Calculations with PBE+D3(BJ) in VASP are used to establish the biaxial strain in the (010) plane that gives TaW3S8 (Pmm2) a volume per atom of 18.31 Å³, to within 0.05 Å³. Only the settings -1, 0, +1 and +2 % can be used for runs.

The initial run is carried out at 0 % and gives 17.68 Å³. The current value being too low, the next setting is taken on the side indicated by the fact that stretching a crystal usually gives it more volume. At +1 %, 17.99 Å³ is found.

On a straight line through the last two results the target lies near +2.0 %. This is approximated by +2 %, which gives 18.31 Å³. Agreement with the target within the tolerance is reached, and the search is closed, three runs having been made.

In the table below, each run is given in the order in which it was performed.

| strain (%) | volume per atom (Å³) |
|---|---|
| 0 | 17.68 |
| 1 | 17.99 |
| 2 | 18.31 |